For Al2BiAs (R3m), the mean nearest-neighbour distance depends on the share of As replaced by P. Using PET-MAD-S 1.6 in UPET 0.3.1, we search for the share of As replaced by P that gives 2.502 Å, within 0.003 Å. Consider only 0, 25, 50, 75 and 100 %, since runs at any other setting are not possible here.

The first run, at 0 %, gives 2.544 Å. At the outermost setting the value is too high. The remaining candidates all lie on one side, and the next is 25 %. This run gives 2.520 Å.

From the last two runs, a linear estimate gives 44 %. The run at the nearest setting, 50 %, yields 2.503 Å. This meets the target of 2.502 Å within the tolerance. The search ends after three runs.